# Which of the crystals that contain indium has the wanted minimum direct gap?

To find which of 13 crystals that contain indium has a minimum direct gap of 1.919 eV within 0.050 eV, we run G0W0@PBE calculations in VASP, one candidate at a time. All calculations start from structures that had already been relaxed with PBE.

The candidates and their known mean atomic mass are as follows.

<table>
<tr><th>candidate</th><th>mean atomic mass (u)</th></tr>
<tr><td>AlGaIn2AsP3 (Pmm2)</td><td>61.77</td></tr>
<tr><td>Al3InN4 (P3m1)</td><td>31.47</td></tr>
<tr><td>GaInP2 (R3m)</td><td>61.62</td></tr>
<tr><td>InAlN2 (P-4m2)</td><td>42.45</td></tr>
<tr><td>GaInO3 (R-3)</td><td>46.51</td></tr>
<tr><td>Sc2AlInN4 (Cmmm)</td><td>35.97</td></tr>
<tr><td>Sc2AlInN4 (P-4m2)</td><td>35.97</td></tr>
<tr><td>InBN2 (P-4m2)</td><td>38.41</td></tr>
<tr><td>AlIn2P3 (I-4m2)</td><td>58.26</td></tr>
<tr><td>In4AsP3 (P-43m)</td><td>78.39</td></tr>
<tr><td>Ga5InAs3P3 (P3m1)</td><td>65.09</td></tr>
<tr><td>Ga5InN6 (P2/m)</td><td>45.62</td></tr>
<tr><td>In2O3 (R3m)</td><td>55.53</td></tr>
</table>

Earlier results for crystals that contain indium show that those with a higher mean atomic mass mostly have a smaller minimum direct gap, which helps guide the choice here.

The first candidate is In2O3, with a minimum direct gap of 1.414 eV.

That is too low, so we turn to a crystal with a lower mean atomic mass: Ga5InN6, whose mean atomic mass is 45.62 u. It gives 1.948 eV.

So this crystal is the one sought, found in two runs.